We want to find the share of Ge replaced by Si at which HfRhGe (P-62m) has a density of 11.038 g/cm³, to within 0.050 g/cm³. The calculations use r2SCAN in VASP. In this set of calculations, runs are possible at 0, 33.3, 66.7 and 100 % and nowhere in between.

The first run, at 66.7 %, gives 11.380 g/cm³. The value is too high, and one run alone does not show the direction, so we add a run at 0 %. Result: 12.057 g/cm³. The last step went the wrong way, and a run at 100 %, on the other side, gives 11.005 g/cm³. That meets the target, so we stop after three runs.